The lattice parameter a of Ag2PdO2 (Immm) should come to 2.977 Å, within 0.003 Å. I search over the pressure, with r2SCAN in VASP. Only 0, 2, 4 and 8 GPa can be computed, so I stay with those.

I begin with 0 GPa and get 3.014 Å.
Current result: too high. Because pressure usually shortens the lattice parameters, the next setting is 2 GPa. It gives 2.996 Å.
The last two points, joined by a straight line, put the target near 4.1 GPa. Closest available: 4 GPa. It gives 2.979 Å.
That is within the tolerance, so I stop here.